Search among crystals that contain silicon for a target band gap

The aim is to find, among 15 crystals that contain silicon, one with a band gap of 5.182 eV, within 0.300 eV. Candidates are calculated one by one with mBJ in VASP. The crystal structures had been relaxed beforehand with PBE. Known values of mean atomic mass for the candidates:

| candidate | structure | mean atomic mass (u) |
|---|---|---|
| SiCO4 | C2 | 17 |
| Si5GeN8 | Pm | 23 |
| HfSi2SnO8 | Pmmm | 40 |
| Na2AlInSi4O12 | C2 | 25 |
| Si6SnC7 | I-4m2 | 27 |
| Si3Ge | Fmm2 | 39 |
| Si7Ge | Cmm2 | 34 |
| VCoSi | half-Heusler | 46 |
| HfSi2O6 | C222 | 37 |
| MgSiO3 | Ibam | 20 |
| Si2Ge | Cm | 43 |
| CrAg6SiO8 | R3 | 53 |
| SiGe3O8 | Pmmm | 31 |
| Ba3SiS | Pm-3m | 94 |
| Si3Sn | R3m | 51 |

Among crystals that contain silicon, a higher mean atomic mass mostly goes with a smaller band gap, according to earlier results. The search uses this.

Starting with SiGe3O8 gives a band gap of 3.836 eV.

The result falls short of the target. Next is a crystal with a lower mean atomic mass, Si5GeN8 (23 u), which gives 5.104 eV.

The target value 5.182 eV is met by this crystal, and the search stops.